Tuning the density of In3Ni2 (P-3m1) by biaxial strain in the (11-20) plane

We looked for the biaxial strain in the (11-20) plane at which the density of In3Ni2 (P-3m1) comes to 8.726 g/cm³, allowing a tolerance of 0.010 g/cm³. Each run used r2SCAN+rVV10 in the unnamed code. Calculations are available only at the following settings: -1, 0, +1 and +2 %.

The first run, at -1 %, gives 8.934 g/cm³. The value so far is too high. Since stretching a crystal usually lowers its density, the next setting to try is +1 %, which gives 8.733 g/cm³. That meets the target within the tolerance, which ends the search after two runs.